Here the question is which crystal among 10 crystals of space group P-31c reaches a lattice parameter a of 5.71 Å, within 0.03 Å. We calculate the lattice parameter a candidate by candidate with PBE+U in VASP. To guide the choice, the table below lists the mean atomic mass of each candidate, which is already known.

```
candidate   mean atomic mass (u)
Na2Fe2B2O7                 22.41
BaVCuF6                    40.65
LiCdNiF6                   32.45
LiZnNiF6                   27.22
NaCrCdF6                   33.49
CaVCuF6                    29.84
ZnCrCuF6                   32.77
SrVCuF6                    35.12
SrCrInF6                   40.94
Mg2CoF6                    24.61
```

For crystals of space group P-31c, earlier results suggest that a higher mean atomic mass mostly goes with a larger lattice parameter a. This trend helps us decide which candidate to try next. As a first candidate we take LiCdNiF6, which gives 5.15 Å. The result lies below the target. Following the rule of thumb, we pick a crystal whose mean atomic mass is higher, namely SrCrInF6 (40.94 u), and obtain 6.08 Å. From the last two results, a linear estimate gives a mean atomic mass of roughly 37.56 u. Among the candidates left, SrVCuF6 is nearest with 35.12 u. The result is 5.54 Å. Since we are below the target, the next candidate should have a higher mean atomic mass. We choose BaVCuF6, whose mean atomic mass is 40.65 u, and get 5.63 Å. No untried candidate has a mean atomic mass between 40.65 u and 40.94 u, which is the range that the results so far and the guiding rule point to for the crystal we are after. The search for a crystal meeting the target of 5.71 Å therefore finishes after four runs without a match, and the best result remains that of BaVCuF6, at 5.63 Å.